### Tuning the lattice parameter c of Ag (hcp) by pressure

This section determines, by PBEsol calculations in the unnamed code, the pressure for which the lattice parameter c of Ag (hcp) is 4.699 Å, within 0.003 Å. Results may be obtained at 0, 1.5, 3 and 4.5 GPa, but not at intermediate or other settings.

The search begins at 0 GPa, where the result is 4.739 Å. At this stage the result was too high. It is known that pressure usually shortens the lattice parameters. Accordingly, the search moved to 3 GPa, where the calculated value was 4.699 Å. As this is within the tolerance of the target value, no further runs were made. The search required two runs.